This page tracks a search: what strain along [110] under uniaxial stress brings the band gap of Sr2AlSbO6 (Fm-3m) to 1.739 eV, to within 0.009 eV? The calculations use PBE in VASP 6.6.1. The workflow accepts only 0, +0.75, +1.5 and +2.25 % as settings, so the answer has to come from this list.

Our first run uses 0 % and returns 1.851 eV.

Our first run sits at an extreme setting, and its value comes out too high. Only settings on one side remain, so we try +1.5 % next, which gives 1.733 eV.

That is within the tolerance, so no further runs are needed.